Tuning the lattice parameter c of ZrHf3 (Pmm2) through the pressure

Using Quantum ESPRESSO 7.5 with PBEsol, runs at several settings were made to find the pressure at which the lattice parameter c of ZrHf3 (Pmm2) is 5.4737 Å, within 0.0020 Å. Only the settings 0, 0.5, 1 and 2 GPa were available for the runs.

At 0 GPa, the first calculation gives 5.4819 Å.

It is known that pressure usually shortens the lattice parameters. As the current value was too high, this pointed towards 0.5 GPa, and that run returned 5.4734 Å. Since this result lies within the tolerance, the search was complete after two runs.